At which pressure does the density of states near the Fermi level of Co3PtSiS2 (R-3m) reach 0.821 states/eV per atom, within 0.004 states/eV per atom? We answer this with PBE calculations in VASP. The crystal structures were relaxed beforehand with PBEsol. The choice of setting is limited to 0, 5, 10, 15 and 20 GPa.

We start at 0 GPa. The result is 0.724 states/eV per atom. The first run used a setting at one end of the range. Its result was too low. Only settings on one side remain, so the next run uses 10 GPa. It gives 0.800 states/eV per atom.

From a straight line through the last two points, the target lies at about 12.8 GPa. The run at 15 GPa gives 0.813 states/eV per atom. Drawing a straight line through the last two results gives about 18.1 GPa. At 20 GPa, the nearest setting, the result is 0.822 states/eV per atom. This lies within the tolerance. The search stops here, after four runs.